### Search among films that contain strontium for a given ionisation energy

Target for this search: an ionisation energy of 3.5 eV, within 0.1 eV, among 8 films that contain strontium. The candidates are calculated one by one with SCAN in VASP 6.6.1. The structures used here are those obtained from a relaxation with r2SCAN.

For each candidate, the band gap is available from earlier work and is summarised here.

```
candidate       crystal structure    film  band gap (eV)
SrAlSnH(11-20)               P3m1   8.9 Å           0.52
Sr3As4(010)                  Fdd2   4.4 Å           1.28
SrTe(001)               rock salt  13.4 Å           2.27
SrCaOsH6(110)               F-43m  10.4 Å           2.28
Sr2TaGaO6(100)               I4/m  11.1 Å           3.69
SrCl2(110)               fluorite  17.1 Å           5.31
Sr2TiSnO6(100)               I4/m  11.2 Å           3.07
SrS(110)                rock salt  12.7 Å           2.56
```

Previous results for films that contain strontium point to a common tendency, namely that a larger band gap mostly accompanies a higher ionisation energy. This informs the choice. For SrS(110), the first candidate, the calculation gave 4.3 eV. Too high. Following the rule of thumb, Sr3As4(010) was chosen next for its smaller band gap of 1.28 eV, and it gave 3.5 eV. With a result of 3.5 eV, Sr3As4(010) lies within the tolerance. In total, two runs were needed.